Of 14 crystals of space group Cm, which reaches a band gap of 1.07 eV (tolerance 0.10 eV)? Each candidate is calculated in turn with AM05 in SIESTA. The crystal structures were relaxed beforehand with PBEsol.

Each candidate's mean atomic mass is already available:

| candidate | mean atomic mass (u) |
|---|---|
| Zn5Se2S3 | 58.10 |
| Hg5Se2S3 | 125.71 |
| Nb3Co6AgW3 | 99.36 |
| Zr3Hf5N8 | 79.89 |
| ScAl2GaN4 | 28.08 |
| Al2GaInN4 | 36.82 |
| Cs4LiV2AgO8 | 54.77 |
| GaAlP2 | 39.66 |
| Ge2BiSbSe5 | 96.76 |
| B2PN | 16.65 |
| Mg3Cd3Se2S4 | 58.03 |
| Cd5Se2S3 | 81.62 |
| SiSnPbC | 91.50 |
| HfTa2Nb2C5 | 78.63 |

Among crystals of space group Cm, those with a higher mean atomic mass have mostly had a smaller band gap in earlier results. The choice follows this trend. First run on GaAlP2: 1.53 eV. A higher mean atomic mass should lower the result. Candidate Cs4LiV2AgO8 (54.77 u) gives 3.16 eV. Contrary to the expected trend, Cs4LiV2AgO8 ends up further from the target. The mean atomic mass does not account for everything. Since the value is above the target, Nb3Co6AgW3 follows, with its higher mean atomic mass of 99.36 u. It gives 0.00 eV. From a linear estimate the target lies at a mean atomic mass of about 84.26 u. Cd5Se2S3, with 81.62 u, comes nearest of those left and gives 1.00 eV. The target was 1.07 eV, and this crystal meets it. Search stopped after four runs.